Using UPET 0.3.1 with PET-OMat-S, I determine which of 14 crystals of space group P3m1 has a Debye temperature of 312.69 K, to within 10.00 K, by calculating one candidate after another.

From earlier calculations I already have the mean nearest-neighbour distance for every candidate:

| candidate | mean nearest-neighbour distance (Å) |
|---|---|
| NiRhBiAs | 2.569 |
| Hf2NbCN2 | 2.233 |
| TaNbWC3 | 2.209 |
| Ge5C3 | 2.016 |
| Al2In4Sb3As3 | 2.665 |
| Co6Ni2SiGe3 | 2.356 |
| Al2SbAs | 2.545 |
| CdSnP2 | 2.537 |
| Mg5Zn3SeS7 | 2.425 |
| HfNbAlN3 | 2.131 |
| Cd3SeS2 | 2.588 |
| Ga2BiAs | 2.578 |
| HfNbMo2C2 | 2.163 |
| Hg4TeSeS2 | 2.648 |

I guide the choice by a trend seen in earlier results for crystals of space group P3m1: those with a larger mean nearest-neighbour distance mostly have a lower Debye temperature.

I start with Ga2BiAs. Its Debye temperature comes out as 188.46 K. Since the result falls short of the target, I choose Co6Ni2SiGe3, with a smaller mean nearest-neighbour distance of 2.356 Å. It yields 316.29 K. This is the crystal sought. The search is complete.